Among 11 crystals that contain magnesium, the aim is to find one with a minimum direct gap of 4.5 eV, within 0.1 eV. The minimum direct gap is calculated with PBE in VASP 6.6.1, one candidate at a time. The formation energy of every candidate is known from earlier calculations. The following table collects these values.

| candidate | formation energy (eV/atom) |
|---|---|
| Mg2Hg3Te4S (Cm) | −0.4688 |
| MgNb2O6 (Cmmm) | −2.7123 |
| Mg3ZnO4 (C2/m) | −2.3750 |
| Mg3CdGe4O8 (Pm) | −1.6177 |
| MgS2 (P6_3/mmc) | −0.8350 |
| MgZr2O5 (Cmcm) | −3.2586 |
| CaMgZnN2 (P2/c) | −0.6028 |
| MgZnCdO3 (Imm2) | −1.6777 |
| MgSn2O3 (P3m1) | −1.4608 |
| BaMgS2 (R-3m) | −1.6107 |
| MgZn3S4 (P-43m) | −0.9496 |

In crystals that contain magnesium, the minimum direct gap and the formation energy have mostly varied in opposite directions in earlier results. The search relies on this tendency when choosing candidates.

The calculation begins with CaMgZnN2 and yields 1.3 eV. Since the result is too low, a candidate with a lower formation energy is chosen. MgNb2O6 has a formation energy of −2.7123 eV/atom and gives 2.3 eV. Too low a value calls for a lower formation energy. The candidate MgZr2O5, with −3.2586 eV/atom, is calculated next and gives 4.4 eV. It meets the target of 4.5 eV within the tolerance. The search ends after three runs.